## Finding the biaxial strain in the (010) plane that gives Cd4SiGeO8 (P2/m) a chosen volume per atom

For Cd4SiGeO8 (P2/m), the biaxial strain in the (010) plane is to be found at which the volume per atom comes to 11.28 Å³ ± 0.02 Å³. Each setting is calculated with PBEsol in Quantum ESPRESSO. Calculations are available only at the following settings: 0, +0.8, +1.6 and +2.4 %.

Starting at 0 %, the result is 11.18 Å³. The present result is too low, and stretching a crystal usually gives it more volume. This points to +0.8 % as the next setting. There the value comes out at 11.29 Å³. This value satisfies the tolerance, so the protocol stops at this point. Interpolation between the calculated points suggests that 11.28 Å³ is met exactly at about +0.727 %.